**Transverse speed of sound as a selection criterion for crystals with the half-Heusler structure**

The aim is to identify which of 10 crystals with the half-Heusler structure has a transverse speed of sound of 2.851 km/s, within 0.080 km/s. The transverse speed of sound is calculated for one candidate at a time, using MACE-MPA-0 in MACE 0.3.16. Each candidate is listed below together with its mean atomic mass, which is already known.

| candidate | mean atomic mass (u) |
|---|---|
| YPtBi | 164.32 |
| TiNiSi | 44.88 |
| YNiBi | 118.86 |
| LiTbSi | 64.65 |
| TiFeP | 44.90 |
| LiTbSn | 94.86 |
| ScNiP | 44.87 |
| DyPtBi | 188.85 |
| PtRhSi | 108.69 |
| YPdBi | 134.77 |

Earlier results for crystals with the half-Heusler structure show that those with a higher mean atomic mass mostly have a lower transverse speed of sound. This relation is used to guide the choice of candidates.

Starting with ScNiP, the result obtained is 3.695 km/s.

Since the result exceeds the target, the next candidate should have a higher mean atomic mass. PtRhSi, at 108.69 u, is selected and yields 2.543 km/s.

The straight line through the two latest results reaches the target at a mean atomic mass near 91.63 u. LiTbSn, whose mean atomic mass of 94.86 u is the closest among those left, gives 2.201 km/s.

Contrary to expectation, the result for LiTbSn is further from the target. The mean atomic mass alone does not account for the behaviour, and the search continues. Since the result falls short of the target, the next candidate should have a lower mean atomic mass. TiFeP, at 44.90 u, is selected and yields 2.798 km/s.

This crystal meets the criterion, and no further candidates need to be examined.